The question is at which strain along [0001] under uniaxial stress the volume per atom of SrCuSb (P6_3/mmc) reaches 25.87 Å³, within 0.04 Å³. I answer it with PET-MAD-S 1.6 calculations in UPET 0.3.1. I can run the calculations only at the following settings: -2, -1, 0, +1 and +2 %.

My first calculation is at -2 %, with a result of 25.72 Å³. The result so far is too low. Since stretching a crystal usually gives it more volume, I move to -1 %, which gives 25.90 Å³. This is within the tolerance, so I stop here. An interpolation between the runs puts exactly 25.87 Å³ at roughly -1.17 %.